**Finding the strain along the line at right angles to a shortest lattice vector under uniaxial stress for a set mean nearest-neighbour distance in GeSnBi4Te8 (single layer)**

The task is to find the strain along the line at right angles to a shortest lattice vector under uniaxial stress that brings the mean nearest-neighbour distance of GeSnBi4Te8 (single layer) to 3.0002 Å, within 0.0006 Å. Each run uses LDA in CP2K. Only the settings -1, 0, +1 and +2 % are available for this search.

Starting at 0 %, the calculation gives 2.9966 Å. The value so far is too low. Since stretching a crystal usually moves its atoms apart, the search moves to +1 %, which gives 3.0000 Å. With this result inside the tolerance, the search concludes after two runs.